**Exercise: searching crystals with the zinc-blende structure for a wanted minimum direct gap**

We have 10 crystals with the zinc-blende structure. We look for one with a minimum direct gap of 0.5 eV, within 0.1 eV. Each candidate is calculated separately with AM05, using Elk. Structure relaxation was done earlier, with PBEsol.

For every candidate we already know the mean atomic mass. The table gives it.

| candidate | mean atomic mass (u) |
|---|---|
| CdSe | 95.7 |
| CuCl | 49.5 |
| CdS | 72.2 |
| ZnO | 40.7 |
| AlAs | 51.0 |
| ZnS | 48.7 |
| SnC | 65.4 |
| CdTe | 120.0 |
| LiCl | 21.2 |
| AgCl | 71.7 |

What do earlier results tell us? For crystals with the zinc-blende structure, the minimum direct gap is mostly smaller when the mean atomic mass is higher. We pick candidates with this in mind.

The first candidate is ZnO. Its minimum direct gap comes out as 0.7 eV. The result lies above the target. So we turn to ZnS, which has a higher mean atomic mass of 48.7 u. Its value is 2.2 eV. The value for ZnS went away from the target. The mean atomic mass is clearly not the only factor. The search continues. We are too high. A crystal with a higher mean atomic mass should help. CdS has 72.2 u and gives 1.1 eV. By a linear estimate, the target needs a mean atomic mass of about 85.0 u. The nearest crystal left is CdSe, with 95.7 u. Its value is 0.6 eV. The calculation for CdSe gives 0.6 eV, within the tolerance. The answer is CdSe, found after four runs.